From a set of 9 crystals of space group Imm2, a crystal with a volume per atom of 9.2 Å³ (tolerance 0.7 Å³) is sought. The calculations are carried out with PBEsol+D3(BJ) in SIESTA 5.4.2, for one candidate at a time.

The table below gives the known mean atomic mass for every candidate.

| candidate | mean atomic mass (u) |
|---|---|
| Ga3AsPN | 54.85 |
| Al3As2P | 43.63 |
| AlIn4Sb5 | 109.51 |
| BaSi6N8 | 27.86 |
| Zn3SeS2 | 56.54 |
| Ga2InP3 | 57.86 |
| P3N5 | 20.37 |
| Ga2InSb3 | 103.26 |
| Ga2InN3 | 49.38 |

Among crystals of space group Imm2, earlier results indicate that a higher mean atomic mass mostly goes with a larger volume per atom. The choice of candidates follows this trend. The initial calculation, for AlIn4Sb5, returns 32.8 Å³. That is too high, so the next candidate has a lower mean atomic mass: BaSi6N8, at 27.86 u. It gives 11.8 Å³. Too high, so P3N5 is tried next, with a lower mean atomic mass of 20.37 u. Its result is 9.1 Å³. The result is within the tolerance, and the search ends with this crystal.